For Ge2N2O (Cmc2_1), the share of Ge replaced by Si is sought at which the formation energy equals −1.346 eV/atom to within 0.060 eV/atom. The runs are done with PBE in Quantum ESPRESSO 7.5. The available settings are limited to 0, 25, 50, 75 and 100 %.

Starting at 100 % gives a value of −1.635 eV/atom. With the extreme setting, the first result was too low. The search therefore continued on the one remaining side with 50 %, which gave −1.077 eV/atom. A linear estimate points to roughly 74 %, so the next run is at the nearest setting, 75 %. It gives −1.355 eV/atom. The target of −1.346 eV/atom is met within the tolerance, and the search is complete.

The complete sequence of runs is given in the following table.

| share replaced (%) | formation energy (eV/atom) |
|---|---|
| 100 | −1.635 |
| 50 | −1.077 |
| 75 | −1.355 |